### Finding the pressure that gives LiNbO2 (P6_3/mmc) a chosen volume per atom

Our goal is a volume per atom of 8.64 Å³ for LiNbO2 (P6_3/mmc), within 0.04 Å³, and the setting we can change is the pressure. We find it by running PBEsol calculations in Quantum ESPRESSO 7.5. It helps to know from the start that runs are possible only at 0, 4, 8 and 16 GPa and at no setting in between.

The search starts at 0 GPa, where the result is 9.41 Å³. Let us use what we know from physics. The current value is too high, and pressure lowers the volume per atom. That points us toward 8 GPa, and the calculation gives 8.98 Å³.

If we draw a straight line through the last two results, it meets the target at roughly 14.3 GPa. We take the closest available setting, 16 GPa, and get 8.65 Å³. That result lies within the tolerance, and we can stop here. The search took three runs.